Which of 8 crystals with the wurtzite structure has a minimum direct gap of 1.54 eV, to within 0.10 eV? The minimum direct gap is calculated with G0W0@PBE in ABINIT, one candidate at a time. It should be borne in mind that the atomic positions and cell shapes come from a prior relaxation with PBEsol. For every candidate the mean atomic mass is known beforehand, as listed here.

```
candidate  mean atomic mass (u)
GaN                        41.9
BAs                        42.9
BP                         20.9
SiSn                       73.4
BeTe                       68.3
SnC                        65.4
BN                         12.4
SiC                        20.0
```

We are guided by earlier results for crystals with the wurtzite structure: within this group, a higher mean atomic mass mostly goes with a smaller minimum direct gap.

Starting with BAs, the calculation gives 2.76 eV.

Too high, so a higher mean atomic mass is wanted. We take SnC (65.4 u), which yields 1.50 eV.

So this is the crystal we were seeking, and no further candidates need be examined.